Finding the pressure that gives Ta2VSbO10 (Pm) its wanted lattice parameter c

This search asks at which pressure Ta2VSbO10 (Pm) reaches a lattice parameter c of 6.9862 Å, within 0.0100 Å. SevenNet with SevenNet-0+D3(BJ) supplies the values. Only the settings 0, 5, 10 and 20 GPa are available for a run, and the search stays within them.

The search begins at 0 GPa, which gives 7.2481 Å.
At this point the value is too high. The next run uses 10 GPa, because pressure usually shortens the lattice parameters, and it gives 7.0948 Å.
A linear estimate gives about 17.1 GPa. Since 20 GPa is the nearest available setting, we run it and get 6.9808 Å.
The result falls within the tolerance, which completes the search.